Which of 8 films with (010) faces has an ionisation energy of 6.44 eV, within 0.07 eV? We calculate the ionisation energy with LDA in SIESTA, one candidate at a time. A prior relaxation with PBEsol supplies the structures used here.

Earlier calculations give the band gap of each candidate:

```
candidate          crystal structure    film  band gap (eV)
SiO2(010)                         Cc   8.7 Å          1.617
K4NaCl5(010)                    Immm   9.2 Å          5.049
AlGa2As3(010)                   Imm2  12.1 Å          0.884
CsPbBr3(010)                    Pnma   4.5 Å          3.816
Sr2ZrHfN4(010)                  C2/m   8.3 Å          0.345
Pb5SeS4(010)                    Immm  11.9 Å          1.060
Ca2Si2As3Br3(010)                 Cm   8.2 Å          1.116
Ga2Se3(010)                       Cc  11.7 Å          1.235
```

For films with (010) faces, earlier results link a larger band gap to a higher ionisation energy in most cases. The search uses this to pick candidates. For AlGa2As3(010), the first candidate, the calculation gives 5.19 eV. The result falls short of the target. We move to a larger band gap and pick SiO2(010) (1.617 eV), which gives 6.86 eV. By a straight line through the last two results, the target lies near a band gap of 1.433 eV. Closest among those left is Ga2Se3(010) with 1.235 eV, and it gives 5.49 eV. After three runs, no candidate remains in the expected range. Judging by the results and the rule behind the search, the wanted crystal should have a band gap between 1.235 eV and 1.617 eV. No untried crystal lies there. The closest result comes from SiO2(010), with 6.86 eV.